Goal: find the pressure that brings the lattice parameter a of Ge5SnN8 (R-3m) to 5.8923 Å, give or take 0.0030 Å. Method: PET-MAD-S 1.6, code: UPET. The setup allows runs at 0, 2, 4 and 8 GPa and at nothing in between.

A first calculation at 4 GPa yields 5.8594 Å. Our last value was too low, and since pressure usually shortens the lattice parameters, we know where to look next. The run at 2 GPa gives 5.8763 Å. From the last two runs, a straight line predicts the target at roughly 0.1 GPa. The nearest setting on offer is 0 GPa. It yields 5.8939 Å. That is close enough to 5.8923 Å to count, so the search ends after three runs.